Ba2ZnHgO4 (P4/mmm): finding the biaxial strain in the (001) plane that gives the wanted band gap

Question: at which biaxial strain in the (001) plane does the band gap of Ba2ZnHgO4 (P4/mmm) reach 0.30 eV, within 0.04 eV? Calculations with HSEsol in VASP 6.6.1 are used to find out. All calculations start from structures relaxed with PBE. Runs can be done only at -2, -1, 0, +1 and +2 %.

At +2 % the result is 1.09 eV. With the first run at the end of the range and the result too high, the search can only go one way. 0 % comes next and gives 0.78 eV.

Drawing a straight line through the two latest results points to roughly -3.1 %. At -2 %, the nearest setting, the value is 0.31 eV. This meets the target of 0.30 eV. Search ends.

Each run from the steps above appears here in sequence.

```
strain (%)  band gap (eV)
2                    1.09
0                    0.78
-2                   0.31
```